This search varies the biaxial strain in its plane for BiSbTe2Se (single layer) until its film height comes within 0.006 Å of 7.234 Å. Each run uses PBE in GPAW 26.7.0. Runs are possible only at 0, +0.5, +1 and +1.5 %.

We start at 0 % and get 7.349 Å. The first run uses the setting at one end of the range and gives a value that is too high. Only settings on one side remain, so +0.5 % comes next. It gives 7.313 Å.

A linear estimate places the target at about +1.60 %. Since +1.5 % is the nearest available setting, the next run uses it and gives 7.238 Å. The value falls within the tolerance. No further run is needed.